# Finding the thickness of a hydrogen-capped film with (010) faces at which SiGe (Ama2) reaches a target band gap

Our aim is to find the thickness of a hydrogen-capped film with (010) faces at which SiGe (Ama2) has a band gap of 1.9 eV, within 0.1 eV. To this end we carry out a series of PBEsol calculations in Quantum ESPRESSO. Here the choice is limited: a run can be performed at 5.5, 11.1, 16.6 and 22.2 Å, and at no other setting.

The first run, at 11.1 Å, gives 1.0 eV.

The value is below the target, but from one run alone we cannot tell in which direction to go. A second run at 22.2 Å gives 0.6 eV.

The direction was wrong, so we move to the other side, to 5.5 Å, and find 1.8 eV.

The result therefore lies close enough to the target of 1.9 eV, and we stop after three runs.